The question is at which pressure the lattice parameter a of Ta2Co3Mo3 (Amm2) reaches 4.3387 Å, within 0.0030 Å. Calculations with PBE in Quantum ESPRESSO answer it. Calculations are available only at 0, 3, 6 and 9 GPa, so the answer must be chosen from these settings.

Starting at 0 GPa gives 4.3792 Å.

Because pressure usually shortens the lattice parameters, a value that is too high calls for a move to 6 GPa. That setting gives 4.3446 Å.

The last step went the right way but not far enough, so the next run goes further, to 9 GPa. It gives 4.3285 Å.

No available setting meets the target. The results for 6 GPa and 9 GPa, which are neighbouring settings, bracket 4.3387 Å, but neither lies within the tolerance. The closer is 6 GPa, with 4.3446 Å, and a straight line between the two results reaches 4.3387 Å at about 7.1 GPa.